## Finding a crystal with the right band gap among crystals that contain tin

We have 11 crystals that contain tin, and we want the one whose band gap comes to 5.5 eV, give or take 0.2 eV. Each candidate gets its own HSE06 calculation in the unnamed plane-wave code.

We start from what earlier calculations tell us about the volume per atom of each candidate:

| candidate | structure | volume per atom (Å³) |
|---|---|---|
| Sr2TiSnO6 | I4/m | 12.5 |
| ZnSnP2 | I-42d | 22.8 |
| SnO2 | rutile | 12.0 |
| Zr3SnO8 | I-42m | 11.3 |
| InSn | NiAs type | 29.1 |
| NiSn | NiAs type | 16.9 |
| BaSnO3 | cubic perovskite | 14.0 |
| CeSnO4 | P4/mmm | 12.0 |
| Zn2Sn2Sb3P | C2 | 29.2 |
| Si3GeSn2N8 | Cc | 12.6 |
| RhSn2 | fluorite | 21.0 |

We can use a trend from earlier results: among crystals that contain tin, when the volume per atom goes up, the band gap mostly goes down. So when the band gap should be smaller, we pick a candidate whose volume per atom is larger.

We start with BaSnO3, and its band gap comes out as 2.6 eV. With the value below the target, Zr3SnO8 is tried next for its smaller volume per atom of 11.3 Å³. The result is 5.6 eV. That settles it: this is the crystal we were looking for, found after two runs.